Setting strain along [010] under uniaxial stress to reach a given transverse strain in CrWN2 (Pmm2)

CrWN2 (Pmm2): vary strain along [010] under uniaxial stress until the transverse strain is 0.49 % (tolerance 0.05 %). Calculated with MACE-MPA-0 using MACE. Runs are available only at -2, -1, +1 and +2 %.

Start at +2 %. Result: -0.45 %. The result is too low, and a crystal that is stretched in one direction usually shrinks across it. That points to -1 %, which was run next and gives 0.24 %. Estimate by straight line: -2.1 %. Next run at -2 %: 0.50 %. This is within the tolerance around the target of 0.49 %, so the search ends here after three runs.

Run list, in order of execution:

| strain (%) | transverse strain (%) |
|---|---|
| 2 | -0.45 |
| -1 | 0.24 |
| -2 | 0.50 |